The task is to pick, from 11 crystals that contain sulfur, the one whose band gap is 1.788 eV within 0.070 eV. We work through the candidates one by one, using WC in GPAW. The geometry of each crystal comes from an earlier relaxation with r2SCAN, a separate method.

Here is the mean atomic mass of each candidate, known before the search begins.

```
candidate       structure  mean atomic mass (u)
TiSnS4               Imma                 49.14
SnS2                I-42d                 60.94
Mg2GaAgSe2S2       Pmn2_1                 56.03
MgBeHgS3             P3m1                 55.01
Cd3TeSeS             P3m1                 95.98
NiCu3Se2S2           Cmm2                 58.92
ZnS           zinc blende                 48.72
Ga2S3                  Cc                 47.13
Sn4Te2SeS            C2/m                105.13
MgAlIn3CdS8           R3m                 54.62
GaSbTeS2             Imm2                 76.64
```

Earlier results tell us something helpful about crystals that contain sulfur: those with a higher mean atomic mass mostly have a smaller band gap. We let this guide the search.

We start with Sn4Te2SeS. The calculation gives 0.000 eV. The result is below the target. Following the rule of thumb, we move to a lower mean atomic mass and choose SnS2 (60.94 u), which gives 1.839 eV. This is within the tolerance of the target, so this crystal is the one we were looking for.